At what strain along [010] under uniaxial stress does the mean nearest-neighbour distance of Cu2AgSn (Pm) reach 2.636 Å, to within 0.001 Å? We answer this with calculations using LDA in GPAW 26.7.0. The choice is restricted to -1.6, -0.8, 0, +0.8 and +1.6 %, since these are the only settings at which a run can be made.

At 0 %, the starting point, the result is 2.629 Å. So far the value is too low. Physics gives a clear hint here: stretching a crystal usually moves its atoms apart. Following that hint, we move to +0.8 % and obtain 2.632 Å. The last two points, joined by a straight line, reach the target at about +1.87 %. At +1.6 %, the nearest setting, the result is 2.635 Å. The search is finished, since this value is close enough to 2.636 Å. It took three runs.